The aim is to find, among 13 crystals of two elements, one with a longitudinal speed of sound of 6.830 km/s, within 0.200 km/s. Candidates are calculated one after the other with r2SCAN in the unnamed plane-wave code.

The table lists the mean nearest-neighbour distance of every candidate, taken from earlier calculations.

| candidate | mean nearest-neighbour distance (Å) |
|---|---|
| Cu4W (I4/m) | 2.4957 |
| Si3N4 (I-43d) | 1.7436 |
| MoSi2 (P6_222) | 2.5549 |
| SrO2 (I4/mmm) | 1.8567 |
| Mo3Ge (Pm-3n) | 2.5402 |
| ThSb2 (P4/nmm) | 3.1919 |
| FeS2 (Pnnm) | 2.2197 |
| TaMo2 (P-3m1) | 2.7480 |
| SiSn (NiAs type) | 2.8281 |
| Al3Cd (P-6m2) | 2.8329 |
| Sn3N4 (P6_3/m) | 2.0305 |
| Si7Sn (P-43m) | 2.4004 |
| Sc2O3 (R-3c) | 2.0648 |

Previous results on crystals of two elements indicate that the longitudinal speed of sound is mostly lower when the mean nearest-neighbour distance is larger. This trend directs the search.

First, ThSb2 is calculated. Result: 3.741 km/s. The value is too low. The candidate MoSi2 has a smaller mean nearest-neighbour distance, 2.5549 Å, and its result is 8.349 km/s. The last two results define a straight line that reaches the target at a mean nearest-neighbour distance of about 2.7649 Å. The next candidate, TaMo2 (2.7480 Å), gives 5.510 km/s. Total: three runs. Expected mean nearest-neighbour distance of the wanted crystal, from the data and the guiding rule: 2.5549 Å to 2.7480 Å. No untried candidate lies within these bounds, so the search closes here. The closest result was that of TaMo2, with 5.510 km/s.